The lattice parameter c of HfSi2 (Cmcm) depends on the share of Si replaced by Ge, and the task is to find the setting at which it equals 3.6529 Å within 0.0010 Å. All calculations use PET-MAD-S 1.6 in UPET 0.3.1. The calculations are possible at the settings 0, 5, 12.5 and 25 % and at no others.

The search begins at 0 %, where the result is 3.6473 Å.

The search began at one of the two extreme settings, and the value obtained there was too low. This leaves only the settings on a single side as options, and 5 % was run next. It gave 3.6526 Å.

This result lies close enough to the target, so no further runs are needed.